Which of 13 crystals that contain silicon has a band gap of 3.861 eV, within 0.080 eV? We calculate the band gap with PBE+U in the unnamed plane-wave code, one candidate at a time. The volume per atom of each candidate is known from earlier calculations and appears below.

| candidate | structure | volume per atom (Å³) |
|---|---|---|
| Si3GeO8 | P4/mmm | 8.34 |
| TiSiO4 | F-43m | 21.01 |
| TiSiO4 | Pmma | 20.87 |
| TiSiO4 | P4_122 | 20.86 |
| Zr2SiGeO8 | Cmm2 | 10.90 |
| Zr2TiSiO8 | Cmm2 | 11.14 |
| Zr2HfSiO8 | Cmm2 | 11.65 |
| ZrSiO4 | F-43m | 23.74 |
| SiGeO4 | F-43m | 19.24 |
| Si2SnO6 | C222 | 16.53 |
| SnSiO4 | F-43m | 22.78 |
| TiSi2O6 | C222 | 16.03 |
| TiSiO4 | R3m | 20.90 |

Earlier results for crystals that contain silicon show a trend: the volumes per atom and band gaps mostly rise together. This trend steers the choice of the next candidate.

1. The search begins with TiSiO4 (P4_122), whose band gap is 3.756 eV.
2. The result stays under the target. The next candidate, TiSiO4 (F-43m), has a larger volume per atom (21.01 Å³) and gives 4.103 eV.
3. The value is too high. Next comes TiSiO4 (Pmma), with a smaller volume per atom of 20.87 Å³, and it gives 3.495 eV.
4. The result falls short of the target. We move to a larger volume per atom and pick TiSiO4 (R3m) (20.90 Å³), which gives 3.819 eV.

The value falls within the tolerance, which makes this the crystal the search looks for.